Picking from crystals that contain fluorine by density of states near the Fermi level

Goal: which of 14 crystals that contain fluorine has a density of states near the Fermi level of 0.840 states/eV per atom, within 0.060 states/eV per atom? Density of states near the Fermi level calculated one candidate at a time, with LAK in VASP. Note on geometry. Relaxed earlier with PBEsol, a different method. Candidates and their mean atomic mass, known in advance:

```
candidate          mean atomic mass (u)
PdF2 (rutile)                        48
K2LiMnF6 (Fm-3m)                     25
Cs2TlWF6 (Fm-3m)                     77
Rb2KVF6 (Fm-3m)                      37
K2MnAuF6 (Fm-3m)                     44
LiTaF3 (P6_3/mmc)                    49
Rb2TlWF6 (Fm-3m)                     67
FeF2 (P4_2/mnm)                      31
K2MnAgF6 (Fm-3m)                     35
Mn2NF (R-3m)                         36
Fe2NF (R-3m)                         36
CuF2 (P4_2/mnm)                      34
Li3WF6 (Fm-3m)                       32
K2MnCuF6 (Fm-3m)                     31
```

We pick using a trend seen before in crystals that contain fluorine. Those with a higher mean atomic mass mostly have a higher density of states near the Fermi level. The trend is not assumed beyond crystals that contain fluorine.

Began with FeF2, which gives 0.408 states/eV per atom.

Under target, so higher mean atomic mass next. Candidate K2MnAuF6, mean atomic mass 44 u. Result: 0.139 states/eV per atom.

K2MnAuF6 does not follow the rule. Other factors besides mean atomic mass matter. Going on. Under target, so higher mean atomic mass next. Candidate Rb2TlWF6, mean atomic mass 67 u. Result: 1.608 states/eV per atom.

Linear estimate: mean atomic mass near 55 u. Nearest remaining candidate is LiTaF3, at 49 u. Got 0.958 states/eV per atom.

Linear estimate for mean atomic mass: 46 u. PdF2 is closest among those left, with 48 u. Value 0.798 states/eV per atom.

This crystal is the one we wanted. Search done after five runs.